# Determination of the biaxial strain in the (0001) plane that yields a target density in TiNiO3 (R-3)

Calculations with rigid-ion Morse in LAMMPS 22 Jul 2025 are used to find the biaxial strain in the (0001) plane at which the density of TiNiO3 (R-3) is 5.015 g/cm³, within 0.020 g/cm³. Runs can be performed at -2.4, -1.2, 0, +1.2 and +2.4 % and at no other settings.

Starting at 0 %, the calculation returns 4.938 g/cm³.

The current value is too low. It is known that stretching a crystal usually lowers its density. The search therefore moves to -1.2 %, which yields 5.022 g/cm³. The result is within the tolerance, so the search is complete after two runs.